I looked for the pressure at which CoNiSiGe (Pmmm) has a mean nearest-neighbour distance of 2.4289 Å, within 0.0010 Å. The runs used MACE-MPA-0 in MACE 0.3.16. Keep in mind that the settings are limited to 0, 3, 6, 9 and 12 GPa.

The starting point was 9 GPa, which gave 2.4213 Å. So far the value is too low. Since pressure usually brings the atoms closer together, the next setting should be 6 GPa. It gives 2.4288 Å. This lies within the tolerance of the target. The search took two runs.